## Longitudinal speed of sound across crystals that contain rhodium: search for a target value

This search goes through 10 crystals that contain rhodium, calculating the longitudinal speed of sound of each in turn with PBEsol in the unnamed code, until one reaches 4.396 km/s within 0.090 km/s. Earlier calculations give the volume per atom of each candidate:

```
candidate,volume per atom (Å³)
Ti2CuRh (P4mm),14.18
Ti2Al2Cu2PtRh (P-4m2),13.87
Cu6PtRh (P-6m2),12.16
PtRhMo2 (P4mm),14.77
Al3NiCuRh (Amm2),13.00
SrRhGe3 (I4mm),19.73
ThAlRh (P-62m),19.99
ThRh2 (cubic Laves),17.94
TiAlRhRu (P4mm),13.73
Al2RhRu (P4/mmm),13.13
```

Guiding the choice is a trend from earlier results for crystals that contain rhodium: those with a larger volume per atom mostly have a lower longitudinal speed of sound.

A first calculation, for Al3NiCuRh, returns 5.913 km/s. Too high. Turning to a larger volume per atom, the next candidate is ThRh2 (17.94 Å³), which gives 4.382 km/s. The search ends here, after two runs: this crystal meets the target, 4.396 km/s.